At which share of Te replaced by S does the lattice parameter c of WMoTe4 (P-6m2) reach 13.986 Å, within 0.100 Å? This section answers the question with optB88-vdW calculations in CP2K. Keep in mind that the settings are fixed in advance. Only 0, 25, 50, 75 and 100 % can be used.

We start at 100 %. This gives 12.419 Å. The first run was made at an extreme setting, and the result was below the target. This leaves settings on one side only. We therefore try 75 % next and obtain 12.949 Å. A straight line through the last two runs reaches the target at about 26 %. The nearest available setting is 25 %, which gives 13.954 Å. This is within the tolerance, so the search ends after three runs.